## Matching a required density within crystals of two elements

The density of 13 crystals of two elements is calculated one candidate at a time, with r2SCAN in VASP, until one reaches 9.226 g/cm³ within 0.300 g/cm³. For all candidates the mean atomic mass is known and listed below.

| candidate | structure | mean atomic mass (u) |
|---|---|---|
| HgTe | wurtzite | 164.09 |
| TiAl3 | I4mm | 32.20 |
| MoS | rock salt | 64.00 |
| SrO | CsCl type | 51.81 |
| Ga3As | P6_3/mmc | 71.02 |
| CaI | WC type | 83.49 |
| TiSe2 | CdI2 type | 68.60 |
| Mg2C | antifluorite | 20.21 |
| SiC | P1 | 20.05 |
| PtTe | NiAs type | 161.34 |
| ZnO | CsCl type | 40.69 |
| PdGe | Pnma | 89.53 |
| KCl | NiAs type | 37.27 |

The choice is guided by earlier results for crystals of two elements: a higher mean atomic mass usually comes with a higher density. The first candidate is MoS, with a density of 6.622 g/cm³. The value falls short of the target, so the next candidate has a higher mean atomic mass. PdGe, at 89.53 u, gives 9.205 g/cm³. This is within the tolerance, and the search stops at this crystal after two runs.